Among 10 crystals of space group P4/mmm, a crystal with a Young's modulus of 129.87 GPa ± 9.00 GPa is sought. Candidates are calculated one after another using SevenNet at the SevenNet-0 level.

Earlier calculations provide the formation energy for every candidate, as shown below.

| candidate | formation energy (eV/atom) |
|---|---|
| NiSiGe | -0.3047 |
| BaZrAl2O6 | -2.8680 |
| Al2CuIrRu2 | -0.3716 |
| LuGaIn2 | -0.3769 |
| Sc4AlGaN6 | -1.4813 |
| HfGeSO2 | -1.7127 |
| Ta5RuW4 | -0.2323 |
| BaCaRu2O6 | -1.7248 |
| TaNbCo2 | -0.0855 |
| LuAl2BiO6 | -2.6081 |

For crystals of space group P4/mmm, earlier results indicate that the Young's modulus is mostly lower where the formation energy is higher. The candidates are chosen on this basis.

Starting with Ta5RuW4, a value of 117.99 GPa was obtained. Being below the target, the result points to a lower formation energy. For Al2CuIrRu2 (formation energy -0.3716 eV/atom), the calculation gave 135.08 GPa. The result lies within the tolerance, and the crystal is taken as the one that was looked for.